We want the pressure at which the minimum optical phonon frequency of Si5Ge (Imm2) reaches 102.3 cm⁻¹, within 0.7 cm⁻¹, and we find it with PBEsol calculations in VASP 6.6.1. The runs are limited to 0, 2, 4, 6 and 8 GPa, and nothing in between.

Our first try is at 0 GPa, and it comes out at 112.0 cm⁻¹. Starting at an end of the range, we get a value that is too high. That leaves one direction to search in. 2 GPa comes next and gives 108.4 cm⁻¹. If we draw a straight line through the last two points, it reaches the target near 5.4 GPa. We run the closest available setting, 6 GPa, and get 102.2 cm⁻¹. With 102.2 cm⁻¹ at 6 GPa, we meet the target of 102.3 cm⁻¹ and stop.